## Crystals that contain magnesium: screening by band gap

Target band gap: 1.028 eV, within 0.200 eV. Candidates: 9 crystals that contain magnesium. Calculated one by one, TASK, GPAW. Before these runs, all structures were relaxed with r2SCAN.

Known mean atomic mass for each candidate:

```
candidate       structure  mean atomic mass (u)
RbMgSb             P4/nmm                    77
Mg3Zn2Cd5Se4S6         P1                    64
MgSb2O6          P4_2/mnm                    40
Ca2Mg4Bi3As          P3m1                    88
Mg2InCuSe4             Cm                    68
MgTe             wurtzite                    76
Mg2SeS              P-4m2                    40
MgSiP2              I-42d                    29
MgAg2SnTe4          I-42m                   109
```

For crystals that contain magnesium, a higher mean atomic mass mostly goes with a smaller band gap. That is from earlier results. We use it to pick the next candidate.

Started with Mg3Zn2Cd5Se4S6. Got 2.923 eV. Over target, so higher mean atomic mass next. Candidate Ca2Mg4Bi3As, mean atomic mass 88 u. Result: 1.820 eV. Linear estimate for mean atomic mass: 105 u. MgAg2SnTe4 is closest among those left, with 109 u. Value 0.824 eV. End of search. Going by the results and the rule used, the mean atomic mass we want is between 88 u and 109 u. No candidate left to try is in that window. Nearest so far: MgAg2SnTe4 (0.824 eV).